We searched among 11 crystals of space group P4/mmm for one with a Debye temperature of 532 K, within 20 K, calculating the Debye temperature of one candidate at a time with PBEsol in GPAW.

Before the search, we gathered the mean nearest-neighbour distance of each candidate from earlier calculations:

| candidate | mean nearest-neighbour distance (Å) |
|---|---|
| TiAl5Co | 2.5132 |
| TiAl5Rh | 2.5751 |
| Cs2CuBiF6 | 2.3754 |
| Ge2TeSe | 2.8695 |
| TaMoC2 | 2.1951 |
| Al3Co2Ir | 2.4862 |
| TiTaRu2 | 2.6599 |
| TiAl5Ir | 2.5832 |
| ScAlSb2 | 2.8542 |
| TiVC2 | 2.1008 |
| CaPbBi2 | 3.4308 |

Earlier data on crystals of space group P4/mmm showed a larger mean nearest-neighbour distance mostly paired with a lower Debye temperature. The next candidate was chosen with this in mind. Starting with TiAl5Ir, we found a Debye temperature of 460 K. Since the value was below the target, the search moved to a smaller mean nearest-neighbour distance with TiAl5Co, at 2.5132 Å, which gave 610 K. Being too high, the result led to the choice of TiAl5Rh, a crystal with a larger mean nearest-neighbour distance of 2.5751 Å, which yielded 527 K. The value was close enough to 532 K, and the search stopped with this crystal.